Among 11 crystals of space group Pnma, one was sought with a band gap of 7.75 eV, within 0.30 eV. The HSE06@PBE calculations, run in GPAW, took one candidate at a time. Before these calculations, the crystal structures had been relaxed with PBEsol. The table gives the mean atomic mass of each candidate, known in advance.

\begin{tabular}{lr}
\hline
candidate & mean atomic mass (u) \\
\hline
CaCO3 & 20.02 \\
SrCO3 & 29.53 \\
BaCO3 & 39.47 \\
BiSbSe3 & 113.53 \\
PbZrO3 & 69.28 \\
NaZnF3 & 29.07 \\
AlHO2 & 15.00 \\
NaLiTe & 52.51 \\
Bi2Se3 & 130.97 \\
SrZnO2 & 46.25 \\
SrF2 & 41.87 \\
\hline
\end{tabular}

For crystals of space group Pnma, earlier results suggested that a higher mean atomic mass usually meant a smaller band gap, so the search followed that lead.

BaCO3 was calculated first. Its band gap came to 6.42 eV.

The value was too low, pointing to a lower mean atomic mass. The next candidate, CaCO3 with 20.02 u, gave 6.27 eV.

Contrary to the rule of thumb, CaCO3 took the value further from the target. The mean atomic mass alone did not decide the outcome, and the search continued. With the result too low, the next pick was AlHO2, whose mean atomic mass was lower at 15.00 u. It gave 7.85 eV.

That was close enough to 7.75 eV, so this crystal was the one the search had been looking for. It took three runs.